Share of Zn replaced by Cd at which Zn4SeS3 (Cm) attains the wanted lattice parameter b

At which share of Zn replaced by Cd does the lattice parameter b of Zn4SeS3 (Cm) come to 3.83 Å, within 0.02 Å? This is answered by PET-OMAD-S calculations carried out in UPET. The settings available for runs are limited to 0, 25, 50, 75 and 100 %.

The first run, at 75 %, gives 4.06 Å. Since the result is too high and one run does not show the direction, 50 % is tried next. The result is 3.97 Å. A linear estimate from the last two runs puts the target near 11 %. At 0 %, the closest setting available, 3.83 Å is obtained. The target of 3.83 Å is thus met within the tolerance, and the search is concluded after three runs.